The question addressed here is what biaxial strain in the (001) plane gives SrCl2 (fluorite) a minimum direct gap of 7.97 eV, within 0.02 eV. It is answered by a sequence of G0W0@PBE calculations in VASP. The structural parameters on which these values rest were obtained in an earlier relaxation with PBEsol. Calculations are available only at the following settings: -4.5, -3, -1.5 and 0 %.

At 0 %, the initial calculation yields 8.02 eV. At the extreme setting used first, the value was too high. This leaves only the settings on one side to be tried. The run at -3 % gives 7.82 eV.

Between -3 % and 0 % the value passes through the target, so a run at -1.5 % is made in that interval. It returns 7.96 eV. This lies within the tolerance around the target of 7.97 eV, and the search ends after three runs. If the runs are interpolated, a value of precisely 7.97 eV corresponds to a setting of approximately -1.25 %.